# AlGaSe3 (C2/m): finding the biaxial strain in the (001) plane that gives the wanted volume per atom

Here we look for a biaxial strain in the (001) plane that brings the volume per atom of AlGaSe3 (C2/m) to 22.76 Å³. The tolerance is 0.05 Å³. The runs use PBE in GPAW. Pick from -1, 0, +1 and +2 %. Those are the only settings we can run.

The first try is at +1 %, and it gives 23.45 Å³. The last value was too high. Since stretching a crystal usually gives it more volume, the right move is toward 0 %. The result there is 23.09 Å³.

Using a straight line through the last two runs, we expect the target near -0.9 %. The closest setting is -1 %, and it gives 22.75 Å³. The search ends here, after three runs, since this result meets the target within the tolerance.